This section finds the strain along [001] under uniaxial stress that gives MgZn2O3 (Imm2) a maximum zone-centre phonon frequency without LO shift of 544 cm⁻¹, within 1 cm⁻¹. All runs used PBEsol as implemented in VASP 6.6.1. Only -2.4, -1.2, 0 and +1.2 % are available as settings for the runs.

The first run, at 0 %, gives 540 cm⁻¹. The value is too low, and one run does not show which way to go. A run at -2.4 % gives 548 cm⁻¹.

A straight line through the last two runs points to about -1.2 %. The run at -1.2 %, the nearest setting, gives 544 cm⁻¹. This is within the tolerance, and the search ends.